I need the pressure at which Al2Au (antifluorite) has a volume per atom of 16.33 Å³, with a tolerance of 0.10 Å³. To find it I ran PBE calculations in SIESTA at several settings. For this check, calculations are possible at 0, 5, 10 and 20 GPa only, and I cannot add intermediate settings.

At 0 GPa the result is 18.85 Å³. Status: the value is too high. From physics, pressure lowers the volume per atom. I therefore ran 10 GPa next, which returned 17.39 Å³.

The straight line through the last two results meets the target at about 17.3 GPa. At 20 GPa, the closest setting, the result is 16.37 Å³. This value is acceptable, and I stopped the search.